## Matching a given ionisation energy among films with (010) faces

Which of 9 films with (010) faces has an ionisation energy of 5.36 eV, within 0.08 eV? To answer this, the ionisation energy is computed for each candidate in turn, with PBEsol in the unnamed plane-wave code.

Values of mean nearest-neighbour distance from earlier calculations are available for all candidates and are given below.

```
candidate      crystal structure    film  mean nearest-neighbour distance (Å)
NaCdSb(010)                 Pnma   9.4 Å                                 2.92
Ga2HgSe2(010)               C2/m   7.5 Å                                 2.52
MgZn3O4(010)                  Cm   8.1 Å                                 1.92
HgP4(010)                 P2_1/c   7.8 Å                                 2.27
Zn2SiO4(010)                Pbam   9.4 Å                                 1.83
TiGeO4(010)                 Cmmm   6.4 Å                                 1.84
Al5As2P3(010)               Imm2   9.8 Å                                 2.37
Lu3InN4(010)                C2/m   6.7 Å                                 2.16
Mg6Se5S(010)                C2/m  11.5 Å                                 2.59
```

In selecting candidates, use was made of the observation that films with (010) faces with a larger mean nearest-neighbour distance mostly have a lower ionisation energy, according to earlier results.

NaCdSb(010) is calculated first and gives 3.76 eV.

The result lies below the target, so Al5As2P3(010), whose mean nearest-neighbour distance is smaller at 2.37 Å, is calculated next. It yields 5.63 eV.

From the last two results, a linear estimate gives a mean nearest-neighbour distance of roughly 2.45 Å. The nearest remaining candidate, Ga2HgSe2(010), has 2.52 Å and gives 4.72 eV.

Within the set of candidates, the search produced no match. According to the results and the rule governing the search, a mean nearest-neighbour distance between 2.37 Å and 2.52 Å would be required. No untried candidate has a value in this interval. The result closest to it was 5.63 eV, for Al5As2P3(010).